For Sr2SnO4 (I4/mmm), we look for the biaxial strain in the (001) plane at which the density equals 5.84 g/cm³ to within 0.01 g/cm³. Each run uses PET-MAD-S 1.6 in UPET 0.3.1. The setting can take the values -1.5, -0.75, 0, +0.75 and +1.5 %, and runs at intermediate settings are not possible.

At +1.5 %, the first result is 5.60 g/cm³. The value so far is too low. Since stretching a crystal usually lowers its density, the next run moves to +0.75 %. It gives 5.66 g/cm³.

The straight line through the last two results meets the target at roughly −1.50 %. Running at the nearest setting, −1.5 %, gives 5.84 g/cm³. That meets the target of 5.84 g/cm³ within the tolerance. The search ends after three runs.